### Finding a target formation energy among crystals that contain gallium

Which of 12 crystals that contain gallium has a formation energy of -0.407 eV/atom, within 0.050 eV/atom? The formation energy is calculated with PBE in VASP 6.6.1, one candidate at a time.

Earlier calculations give the volume per atom of each candidate. The table lists these values.

```json
[
  {"candidate": "Ga3Sb3As2N4 (Cm)", "volume per atom (Å³)": 18.6},
  {"candidate": "YGaInN3 (I4mm)", "volume per atom (Å³)": 12.8},
  {"candidate": "YScGaN3 (I4mm)", "volume per atom (Å³)": 12.5},
  {"candidate": "Al5Ga2InN8 (P-42m)", "volume per atom (Å³)": 11.5},
  {"candidate": "TbGa6Co6 (Immm)", "volume per atom (Å³)": 13.7},
  {"candidate": "LaGa2BO6 (R32)", "volume per atom (Å³)": 11.2},
  {"candidate": "AlGa3P4 (Amm2)", "volume per atom (Å³)": 20.9},
  {"candidate": "GaTlTeSe (P4/mbm)", "volume per atom (Å³)": 30.1},
  {"candidate": "GaGe3 (Fm-3m)", "volume per atom (Å³)": 19.2},
  {"candidate": "GaIn2Sb2P (C2/m)", "volume per atom (Å³)": 27.0},
  {"candidate": "Ga4CdAs4Se (R3m)", "volume per atom (Å³)": 24.8},
  {"candidate": "SmMn5Ga7 (Imm2)", "volume per atom (Å³)": 15.2}
]
```

The choice follows a trend seen in earlier results for crystals that contain gallium. Those with a larger volume per atom mostly have a higher formation energy.

First comes SmMn5Ga7. Its result is -0.222 eV/atom. Since the result is too high, TbGa6Co6 comes next. Its volume per atom of 13.7 Å³ is smaller. The calculation gives -0.323 eV/atom. From the last two results, a linear estimate gives a volume per atom of about 12.5 Å³. Among the remaining crystals, YScGaN3 is nearest, at 12.5 Å³. The calculation gives -1.096 eV/atom. The last two results suggest, on a straight line, a volume per atom of about 13.6 Å³. So YGaInN3 comes next, with 12.8 Å³. It gives -0.389 eV/atom. This crystal meets the target of -0.407 eV/atom. No more candidates need testing.